# Bismuth-doped crystals: matching a target change in volume per atom

Among 9 bismuth-doped crystals, one with a change in volume per atom of 1.78 % is sought. The tolerance is 0.20 %. Candidates are calculated one after the other with MACE-MPA-0 in MACE.

For each candidate, the distance to the site's neighbours is known from previous calculations. The table collects these values.

```
candidate	crystal structure	defect	mean distance to neighbours (Å)
BaCaSb4	Pm	Bi-doped, cell of 24 atoms	3.035
BaZrO3	cubic perovskite	Bi-doped, cell of 40 atoms	2.245
Si4Ge	Cm	Bi-doped, cell of 30 atoms	2.654
SiGeSn2O8	Cmmm	Bi-doped, cell of 24 atoms	2.183
Sn2PbTeSe2	P2_1	Bi-doped, cell of 24 atoms	3.125
HfTeF2	P4/mmm	Bi-doped, cell of 32 atoms	2.321
Si3GeC2	I-4m2	Bi-doped, cell of 30 atoms	2.301
IrRu3O8	Cmmm	Bi-doped, cell of 24 atoms	2.212
HfN	rock salt	Bi-doped, cell of 32 atoms	2.407
```

Earlier results cover bismuth-doped crystals. In them, a smaller change in volume per atom usually accompanies a larger distance to the site's neighbours. That trend guides which candidate comes next.

The search starts with Bi-doped Sn2PbTeSe2. The result is 0.12 %. That is too low. The next candidate has a smaller distance to the site's neighbours. It is Bi-doped Si4Ge, with a distance to the site's neighbours of 2.654 Å. It gives 1.87 %. This is the crystal sought. The search is complete.